Which of 11 crystals that contain silicon has a band gap of 3.8 eV, within 0.2 eV? Band gap is calculated for one candidate at a time with HSE03 in VASP 6.6.1. Before the property calculations, each structure was relaxed with PBEsol. Mean atomic mass of the candidates, known in advance:

```
candidate      structure  mean atomic mass (u)
ZnSiN2               R3m                 30.37
TiSi2GeN4O2           P1                 26.47
Hf2Si2GeSnN8          Pm                 51.18
HfSi4GeN8             Pm                 33.97
Si2GeO6             C222                 24.98
Zn2Cu4SiGeSe8       Amm2                 69.84
Hf2TiSiO8          I-4m2                 46.74
Si2GeSnO8          P-4m2                 31.29
Zr3Si3N8             P-6                 33.57
ZrSiO4             F-43m                 30.55
Sc2Si2O7            C2/m                 23.46
```

Among crystals that contain silicon, a higher mean atomic mass has mostly gone with a smaller band gap in earlier results, and the search uses this. Candidate 1: Hf2Si2GeSnN8, result 3.0 eV. Too low. Next candidate with a lower mean atomic mass: HfSi4GeN8 (33.97 u), result 3.9 eV. The result matches 3.8 eV, so this crystal is the one sought. The search ends after two runs.